This section searches 13 crystals of four elements for an effective electron mass of 0.381 mₑ, with a tolerance of 0.020 mₑ. We compute the effective electron mass of one candidate after another with PBEsol in VASP 6.6.1. Previous calculations provide the band gap of all candidates, and the following table summarizes them.

```
candidate            band gap (eV)
MgZnCdS3 (C222_1)              2.0
LaAl2Bi5O12 (Cm)               2.5
Mg3ZnHg2Se6 (P1)               0.9
Al3B2As3P2 (Imm2)              0.3
K2ZnCdO3 (P2_1)                1.0
Al2GaP2N (Cm)                  0.4
MgGeSbAs (P-4)                 0.4
Sc3AlGa4O12 (R3)               4.1
Cs4HfSnCl12 (R-3m)             3.0
Ba3ZrTi2O9 (P4/mmm)            1.8
LiMgHBr2 (P2/m)                3.6
K4CdAsP (R3m)                  0.7
Ca2TiPbO6 (Fm-3m)              2.2
```

Earlier results for crystals of four elements show that those with a larger band gap mostly have a larger effective electron mass. This guides the choice of candidates.

We take Al3B2As3P2 first and obtain an effective electron mass of 0.336 mₑ.

We are below the target and move to MgGeSbAs, whose band gap of 0.4 eV is larger. This gives 0.053 mₑ.

Against the rule of thumb, the result for MgGeSbAs moves away from the target. The band gap is thus only part of the picture, and we go on. Since the result falls short of the target, the next candidate has a larger band gap. We take MgZnCdS3 (2.0 eV) and find 0.190 mₑ.

Too low a value calls for a larger band gap. With 3.0 eV, Cs4HfSnCl12 fits, and its calculation yields 0.921 mₑ.

From a linear estimate through the last two points, the target requires a band gap near 2.3 eV. The nearest remaining candidate is Ca2TiPbO6, at 2.2 eV, which gives 0.384 mₑ.

This crystal matches the target 0.381 mₑ and ends the search after five runs.